Calculations with PBEsol in VASP 6.6.1, done one candidate at a time, are used to find which of 14 crystals that contain indium has a maximum zone-centre phonon frequency without LO shift of 344 cm⁻¹ within 20 cm⁻¹. The table lists the bulk modulus for each candidate, known from earlier calculations.

| candidate | bulk modulus (GPa) |
|---|---|
| In4NiPd (P4/mmm) | 92.09 |
| In4AsN3 (P-43m) | 103.74 |
| GaInO3 (R3c) | 175.25 |
| AlIn3O6 (R3) | 178.12 |
| ScIn2N3 (Immm) | 188.88 |
| Ga3InP4 (P-4m2) | 79.62 |
| Ga2InB2P5 (I-4m2) | 103.19 |
| InCd2AgSe4 (I-42m) | 52.91 |
| Al2In2Sb3P (Pmm2) | 53.24 |
| LiIn2Rh (Heusler) | 105.19 |
| GaInO2 (R-3m) | 144.80 |
| Al2InP3 (I-4m2) | 79.98 |
| ScAl2InO6 (P-3m1) | 201.63 |
| AlIn4Sb3As2 (Cm) | 49.33 |

Within crystals that contain indium, earlier results link a higher bulk modulus to a higher maximum zone-centre phonon frequency without LO shift in most cases, which guides the choice of candidates.

A first calculation, for Al2In2Sb3P, yields 384 cm⁻¹. Too high a value calls for a lower bulk modulus. The candidate AlIn4Sb3As2, with 49.33 GPa, is calculated next and gives 330 cm⁻¹. That value meets the target of 344 cm⁻¹, so this crystal is the one looked for.